### Finding the strain along [0001] under uniaxial stress that gives ZrMoCN (P3m1) a chosen mean nearest-neighbour distance

Suppose we need the mean nearest-neighbour distance of ZrMoCN (P3m1) to be 2.2321 Å, within 0.0007 Å. We find the strain along [0001] under uniaxial stress that achieves this by calculating with r2SCAN in VASP 6.6.1 at one setting after another. The available settings are -3, -1.5, 0, +1.5 and +3 %. Any answer therefore has to be one of these values.

Our first calculation is at 0 %. The result is 2.2302 Å.

The result so far is too low. Since stretching a crystal usually moves its atoms apart, the next setting should lie on the side that corrects this, so we ran +1.5 %, which gave 2.2321 Å.

The value is within the tolerance, which completes the search after two runs.